Which of the crystals that contain oxygen has the wanted density?

We looked for a crystal among 12 crystals that contain oxygen whose density is 3.35 g/cm³, with a tolerance of 0.20 g/cm³. Each candidate was calculated in turn with PBEsol+D3 in SIESTA 5.4.2.

To guide the search, the table shows the known mean atomic mass of each candidate.

| candidate | mean atomic mass (u) |
|---|---|
| CaCO3 (R-3c) | 20 |
| KAlO2 (Fd-3m) | 25 |
| Ag2O (Pn-3m) | 77 |
| Ca3SiO (Imma) | 33 |
| MgGaInO4 (R3m) | 39 |
| In2O3 (R-3c) | 56 |
| Cd2SnO4 (Pbam) | 58 |
| CdO (zinc blende) | 64 |
| ZnCd3O4 (P-43m) | 58 |
| AlGaIn2O6 (P-6m2) | 42 |
| CsLiSO4 (P6_3) | 34 |
| ZnGa2O4 (spinel) | 38 |

Our choice was guided by earlier results for crystals that contain oxygen, where those with a higher mean atomic mass mostly also have a higher density.

The first candidate is Ca3SiO, and its density comes out as 2.74 g/cm³. The value is below the target, so we picked MgGaInO4, which has a higher mean atomic mass (39 u). Its result is 5.51 g/cm³. A linear estimate based on the last two results gives a mean atomic mass of about 34 u. Of the remaining crystals, CsLiSO4 is closest at 34 u, and its result is 3.48 g/cm³. Since this is within the tolerance of the target, we can stop here.